For Ti2CrAl12Mo (P4/mmm), the strain along [100] under uniaxial stress giving a mean nearest-neighbour distance of 2.6830 Å, within 0.0008 Å, was sought. The runs used PBEsol in VASP. Runs were available for 0, +0.75, +1.5 and +2.25 %, and only for these.

The run at +1.5 % came first and yielded 2.6881 Å. The value so far was too high. Because stretching a crystal usually moves its atoms apart, the next run used +0.75 %, which gave 2.6826 Å. This was within the tolerance, and the search ended after two runs. An interpolation between the runs placed exactly 2.6830 Å near +0.805 %.